Among 10 crystals that contain selenium, we want one with an effective hole mass of 0.344 mₑ, give or take 0.020 mₑ. The calculations use r2SCAN+rVV10 in VASP 6.6.1 and treat one candidate per run. The relaxation of the structures was carried out with PBE+D3(BJ), before the calculations reported here.

We start from the minimum direct gap of the candidates, taken from earlier calculations and collected in the table below.

| candidate | minimum direct gap (eV) |
|---|---|
| W3MoSe4S4 (Pm) | 1.33 |
| ZrSn4Se10 (P-3m1) | 1.04 |
| In2SeS (P-6m2) | 0.93 |
| GeSnSe2S2 (Pm) | 0.61 |
| Mo2Se3S (Cm) | 1.40 |
| Mo2Se3S (P3m1) | 1.31 |
| TiSn2Se3S3 (P3m1) | 0.56 |
| Mo2TeSeS2 (Pm) | 1.19 |
| Hf3TeSe5 (R3) | 1.19 |
| BiSb3Te2Se4 (Pm) | 0.44 |

Earlier results for crystals that contain selenium show that those with a larger minimum direct gap mostly have a larger effective hole mass. This guides which candidate to try next.

For the first candidate, Mo2Se3S (P3m1), the calculation gives 0.832 mₑ. Since the value is too high, we pick GeSnSe2S2, whose minimum direct gap is smaller at 0.61 eV. The calculation gives 0.555 mₑ. Too high, so we choose a smaller minimum direct gap. The next candidate is BiSb3Te2Se4 (0.44 eV), which gives 0.119 mₑ. The linear estimate from the last two results is a minimum direct gap of about 0.53 eV. We take TiSn2Se3S3, the nearest candidate left with 0.56 eV, and obtain 0.240 mₑ. At this point the search has run out of useful candidates. Based on what we have computed and on the rule we followed, the wanted crystal should have its minimum direct gap somewhere between 0.56 eV and 0.61 eV. None of the remaining candidates does. The closest we came was TiSn2Se3S3, with 0.240 mₑ.